Goal: a minimum optical phonon frequency of 132.9 cm⁻¹ (tolerance 3.0 cm⁻¹) among 9 crystals of space group P4/nmm. Method: PBEsol in Quantum ESPRESSO, one candidate per run. From earlier calculations I already have the bulk modulus for every candidate, as shown in the following table.

```
candidate,bulk modulus (GPa)
SrClF,54.43
Na2ScH4ClO4,30.17
ZrSiSe,116.97
BaLiTeF,38.43
TiVN,244.80
Na2GaH4ClO4,33.07
CaClF,59.06
BaClF,47.69
SrIF,18.53
```

For crystals of space group P4/nmm, earlier results show that a higher bulk modulus mostly goes with a higher minimum optical phonon frequency, and I choose the next candidate on that basis.

I started with SrClF and obtained 104.6 cm⁻¹. To bring the value up, I picked ZrSiSe, with a higher bulk modulus (116.97 GPa), and got 113.2 cm⁻¹. Since the value falls short of the target, I took TiVN, whose bulk modulus is higher at 244.80 GPa. The result was 188.7 cm⁻¹. I stopped after three runs without finding the crystal. Given the search rule and my results, its bulk modulus should lie between 116.97 GPa and 244.80 GPa, and every untried candidate falls outside that range. The best I reached was 113.2 cm⁻¹ for ZrSiSe.